Question: which of 12 crystals that contain aluminium has an estimated Vickers hardness of 5.90 GPa, within 0.10 GPa? The estimated Vickers hardness is calculated with PBEsol in VASP 6.6.1, one candidate at a time. The table lists the formation energy of each candidate. The values come from earlier calculations.

| candidate | structure | formation energy (eV/atom) |
|---|---|---|
| Al3Ga3Sb5As | P3m1 | -0.1320 |
| Al6Sb2As3P | P31m | -0.3231 |
| AlGa2SbP2 | Cm | -0.3105 |
| AlGa2AsP2 | Cm | -0.4205 |
| AlIn2AsN2 | Imm2 | -0.2759 |
| Al3AsP2 | Imm2 | -0.5245 |
| AlGaIn3As5 | R3m | -0.2412 |
| Al2GaBN4 | I-42m | -1.1123 |
| AlGa2As2N | P3m1 | -0.2677 |
| AlIn3Sb2P2 | Cmm2 | -0.1295 |
| AlGa2InAs4 | P-42m | -0.2989 |
| Al2GaInSb2As2 | Pm | -0.1893 |

Earlier data on crystals that contain aluminium help here. Those with a higher formation energy tend to have a lower estimated Vickers hardness. So the formation energy points to the next candidate.

1. First candidate: AlGa2SbP2, giving 6.35 GPa.
2. The result is above the target. So the next pick is AlIn2AsN2, with a higher formation energy of -0.2759 eV/atom. It gives 7.13 GPa.
3. AlIn2AsN2 breaks the rule of thumb. Its result lies further from the target. Other factors besides the formation energy matter. The search continues. Since the result is too high, the next candidate has a higher formation energy. This is AlGaIn3As5, with -0.2412 eV/atom. Its result: 4.59 GPa.
4. The last result is too low. So a crystal with a lower formation energy is next: AlGa2As2N, with -0.2677 eV/atom. It gives 5.90 GPa.

This is the crystal that was sought.